**On the strain along [010] under uniaxial stress at which Ga2O3 (C2/m) attains a set density**

Target: a density of 5.759 g/cm³ for Ga2O3 (C2/m), within 0.004 g/cm³, reached by adjusting the strain along [010] under uniaxial stress. Each run is a TPSS calculation in VASP. Only the settings 0, +1.2, +2.4 and +3.6 % can be used for runs.

First, 0 % is tried, giving 5.792 g/cm³. The value so far is too high. Since stretching a crystal usually lowers its density, +2.4 % was run next. It gave 5.731 g/cm³. A straight line through the last two runs reaches the target at about +1.3 %. The nearest available setting, +1.2 %, gives 5.761 g/cm³. This is close enough to the target. The search was completed in three runs.